At which pressure does the density of Al2CoRu (P4/mmm) reach 7.40 g/cm³, to within 0.02 g/cm³? Calculations with PBEsol in Quantum ESPRESSO 7.5 are used to find out. Calculations can be run only at the following settings: 0, 3, 6 and 9 GPa.

A first calculation at 0 GPa yields 7.23 g/cm³.

So far the result is too low. Given that pressure raises the density, the setting on the side indicated is 6 GPa, and it yields 7.44 g/cm³.

Since the target falls between the values at 0 GPa and 6 GPa, we try 3 GPa, which lies in between, and obtain 7.34 g/cm³.

Since 3 GPa and 6 GPa are adjacent settings whose results lie on opposite sides of 7.40 g/cm³, and neither is close enough, no setting satisfies the tolerance. The best available is 6 GPa, which gives 7.44 g/cm³. Linear interpolation suggests the target would lie at about 4.8 GPa.